## Searching films with (11-20) faces for a chosen work function

This entry searches 12 films with (11-20) faces for a work function of 4.30 eV. A deviation of 0.04 eV is accepted. Each candidate is calculated in turn with PBE in GPAW 26.7.0. The table below lists one value per candidate. That value is the mean nearest-neighbour distance, taken from earlier calculations.

| candidate | crystal structure | film | mean nearest-neighbour distance (Å) |
|---|---|---|---|
| Al(11-20) | hcp | 4.3 Å | 2.739 |
| SiPbC2(11-20) | P3m1 | 8.6 Å | 2.006 |
| CoCu(11-20) | R-3m | 5.0 Å | 2.403 |
| GaAs(11-20) | NiAs type | 5.6 Å | 2.530 |
| ZrBeSi(11-20) | P6_3/mmc | 5.6 Å | 2.368 |
| YAuGe(11-20) | P6_3mc | 4.5 Å | 2.781 |
| SiC(11-20) | R-3m | 7.7 Å | 1.692 |
| CoAg(11-20) | WC type | 6.8 Å | 2.495 |
| Li3GaIn(11-20) | R3m | 4.6 Å | 2.734 |
| LiMnS2(11-20) | R-3m | 3.5 Å | 2.311 |
| ZnInNiSb(11-20) | P3m1 | 8.5 Å | 2.547 |
| Co2NiSi6(11-20) | P-3m1 | 7.6 Å | 2.319 |

Among films with (11-20) faces, a larger mean nearest-neighbour distance mostly goes with a smaller work function. This rule comes from earlier results. It is used to pick the next candidate.

1. Candidate one is SiPbC2(11-20). The calculated value is 4.72 eV.
2. This is above the target. The next candidate should have a larger mean nearest-neighbour distance. The choice is LiMnS2(11-20) (2.311 Å), which gives 4.83 eV.
3. The step to LiMnS2(11-20) went the wrong way. The rule of thumb does not always hold. The mean nearest-neighbour distance is one factor among others. Since that's too high, we look for a larger mean nearest-neighbour distance. For Li3GaIn(11-20) the mean nearest-neighbour distance is 2.734 Å, and the result is 3.47 eV.
4. If the last two results are joined by a straight line, the target corresponds to a mean nearest-neighbour distance of roughly 2.476 Å. Among those not yet calculated, CoAg(11-20) (2.495 Å) is nearest, and the result is 4.31 eV.

This crystal meets the target of 4.30 eV. The search ends here.